## The volume per atom of GaN (rock salt) as we varied the biaxial strain in the (001) plane

The question was at which biaxial strain in the (001) plane the volume per atom of GaN (rock salt) would reach 9.59 Å³, within 0.02 Å³, and we answered it with PBE calculations in Quantum ESPRESSO. Only the settings -4.5, -3, -1.5 and 0 % are admissible for the calculations.

The first run, at 0 %, gave 9.73 Å³. At this point the value was too high. We knew that stretching a crystal usually gives it more volume, so we moved to −1.5 %, which gave 9.59 Å³. This result was close enough to the target of 9.59 Å³, and the search ended after two runs.